Si3SnC2 (P3m1): mean nearest-neighbour distance controlled by pressure

The target is a mean nearest-neighbour distance of 2.0103 Å for Si3SnC2 (P3m1), to within 0.0010 Å. The setting varied is pressure, and each run uses rev-vdW-DF2 in VASP. The data cover the settings 0, 2, 4 and 6 GPa and no others.

A first calculation at 0 GPa returns 2.0288 Å. The value so far is too high. Since pressure usually brings the atoms closer together, the next setting is 2 GPa, on the side this points to. It gives 2.0196 Å.

A straight line through the last two runs reaches the target at about 4.0 GPa. The nearest available setting is 4 GPa, which gives 2.0110 Å. The run at 4 GPa gives 2.0110 Å, which meets the target. In total three runs were needed.